Which strain along [0001] under uniaxial stress brings the volume per atom of AlGa2InSb4 (R3m) to 30.33 Å³, give or take 0.06 Å³? The answer comes from r2SCAN calculations in VASP 6.6.1. The data set covers -3, -1.5, 0, +1.5 and +3 % and no intermediate settings.

At 0 %, the starting run gives 30.58 Å³. So far the result is too high, and stretching a crystal usually gives it more volume. This points to -1.5 % as the next setting. It gives 30.33 Å³. This is within the tolerance, so the search ends here.